### Which value of the biaxial strain in the (100) plane brings Ni3PtSi2Ge2 (Pm) to the wanted mean nearest-neighbour distance

I wanted to find the biaxial strain in the (100) plane at which Ni3PtSi2Ge2 (Pm) has a mean nearest-neighbour distance of 2.339 Å (tolerance 0.001 Å), so I ran SIESTA 5.4.2 with AM05 at several settings. Any run I do has to be at one of 0, +1.2, +2.4 and +3.6 %, as no other settings are possible.

The first calculation was at 0 %. It came out at 2.328 Å.

The last result was too low, and since stretching a crystal usually moves its atoms apart, +1.2 % was the sensible next setting. That run gave 2.332 Å.

The last two runs, joined by a straight line, point to about +3.3 %. I went with +3.6 %, the closest I could do, which gave 2.343 Å.

A linear estimate from the two latest runs gives about +2.7 %. The nearest available setting is +2.4 %, and there the result was 2.337 Å.

I ended without a setting that works. +2.4 % and +3.6 % are adjacent settings whose results bracket 2.339 Å, yet both miss the tolerance. +2.4 % comes closest at 2.337 Å, and interpolating linearly puts the target near +2.8 %.

Below are all the runs I just described, in the order I made them.

\begin{tabular}{lr}
\hline
strain (\%) & mean nearest-neighbour distance (Å) \\
\hline
0 & 2.328 \\
1.2 & 2.332 \\
3.6 & 2.343 \\
2.4 & 2.337 \\
\hline
\end{tabular}